## Candidate search by bulk modulus across crystals of space group P3m1

This memo reports a search among 11 crystals of space group P3m1 for one with a bulk modulus of 47.8 GPa, to within 6.0 GPa. Candidates are calculated one after another with AM05 using SIESTA.

The table below lists the formation energy of each candidate, taken from earlier calculations.

```
candidate    formation energy (eV/atom)
Zn2HgS3                          −0.491
AlGaSbAs                         −0.231
RbAu3PBr                         −0.226
AlGaInAs3                        −0.307
MgCdO2                           −1.755
GaIn2Sb3                         −0.107
Cd2TeSe                          −0.391
Zn2TeSe                          −0.405
Rb2Au6P2IBr                      −0.209
WMoN2                            −0.346
ZnSiN2                           −0.729
```

Within crystals of space group P3m1, the formation energy and the bulk modulus have tended to move in opposite directions: those with a higher formation energy mostly have a lower bulk modulus. This informs the choice. Run 1: RbAu3PBr, with 17.1 GPa. The value is below target. A lower formation energy should help, so Cd2TeSe (formation energy −0.391 eV/atom) was run next and gives 46.2 GPa. Target of 47.8 GPa met. This crystal is the one the search was after.